Which of 8 crystals of space group I-4m2 that contain arsenic has a minimum direct gap of 0.632 eV, within 0.050 eV? The minimum direct gap is calculated for one candidate at a time with SCAN in VASP. For each candidate, the volume per atom has already been calculated. The values are as follows.

```
candidate	volume per atom (Å³)
Al2BAsP2	18.00
Al2InAsP2	22.77
Al2GaAsP2	21.11
Al2InAs3	24.46
Al2GaAs3	22.79
In5As2P3	26.57
Al3Sb2As	27.09
AlIn2As3	26.23
```

For crystals of space group I-4m2 that contain arsenic, earlier calculations indicate that the minimum direct gap is mostly smaller where the volume per atom is larger. The selection of candidates follows this trend. The first calculation, for In5As2P3, yields 0.521 eV. The value lies below the target, so AlIn2As3, whose volume per atom of 26.23 Å³ is smaller, is calculated next, giving 0.661 eV. With the target of 0.632 eV met within the tolerance, the search ends here, after two runs, with this crystal.